The aim is to find, among 11 crystals that contain cobalt, a crystal with a maximum atomic spin moment of 1.88 μB, allowing 0.05 μB. Calculations with WC in GPAW are done for one candidate after another.

The density of states near the Fermi level of every candidate is already known from earlier calculations and is collected below.

| candidate | DOS within 0.2 eV of the Fermi level (states/eV per atom) |
|---|---|
| CoSn (CsCl type) | 1.0 |
| CoH (rock salt) | 0.6 |
| GaCo3N (Pm-3m) | 0.7 |
| CoCu2 (CdI2 type) | 0.8 |
| NbCo2Ni (P4/mmm) | 0.7 |
| CoPt (CsCl type) | 1.7 |
| CoPb (CsCl type) | 0.8 |
| NbCo2Pt (P4/mmm) | 0.5 |
| CoAg (CsCl type) | 1.1 |
| CoAg (P4/mmm) | 1.2 |
| ZnCo3C (Pm-3m) | 0.8 |

Earlier results give a useful pointer here: among crystals that contain cobalt, those with a higher density of states near the Fermi level tend, in most cases, to have a larger maximum atomic spin moment as well.

For NbCo2Ni, the first candidate, the calculated maximum atomic spin moment is 0.39 μB.

As the value is too low, the next candidate should have a higher density of states near the Fermi level. For CoPt, with 1.7 states/eV per atom, the calculation gives 1.86 μB.

This crystal is therefore the one being looked for, and the search stops.